For SrZr2PbO6 (I-42m), I searched for the biaxial strain in the (001) plane that sets its volume per atom to 13.937 Å³, within 0.060 Å³, using MACE-MPA-0 in MACE 0.3.16. The settings available to me were limited to -3, -1.5, 0, +1.5 and +3 %.

I started at +3 % and got 15.159 Å³. So far the value was too high. It is well established that stretching a crystal usually gives it more volume, so the next setting to try was 0 %, and it gave 14.529 Å³. Drawing a straight line through the last two results, I expect the target near -2.8 %. I ran the closest available setting, -3 %, and got 13.953 Å³. This is within the tolerance, so the search is over.